Identifying a crystal with a target minimum optical phonon frequency among crystals of space group P4/mmm

The task was to identify which of 11 crystals of space group P4/mmm has a minimum optical phonon frequency of 170.5 cm⁻¹ within 6.0 cm⁻¹. The minimum optical phonon frequency was computed successively for individual candidates with PBEsol in VASP. For each candidate, the bulk modulus is already available from earlier calculations and is given in the table below.

| candidate | bulk modulus (GPa) |
|---|---|
| BaSr2Hf3O9 | 175.2 |
| ZrCrN2 | 244.6 |
| Al2NiRu | 191.9 |
| CdPtS2 | 121.8 |
| Al5Ni4Pt | 178.7 |
| NaAgF2 | 62.3 |
| ZrMoC2 | 289.0 |
| CsBe4P3 | 56.6 |
| Ba2ZrPbO6 | 141.7 |
| Y3Zn2Ag | 69.0 |
| Rb2IBr | 12.1 |

For crystals of space group P4/mmm, earlier results indicate that the minimum optical phonon frequency is mostly higher where the bulk modulus is higher. The search made use of this relation.

1. The calculation for BaSr2Hf3O9, taken first, gives 12.2 cm⁻¹.
2. As the result falls short of the target, we turned to a crystal with a higher bulk modulus, namely ZrMoC2 (289.0 GPa), which yields 175.4 cm⁻¹.

This agrees with the target of 170.5 cm⁻¹ within the tolerance, so this crystal is the one sought, identified after two runs.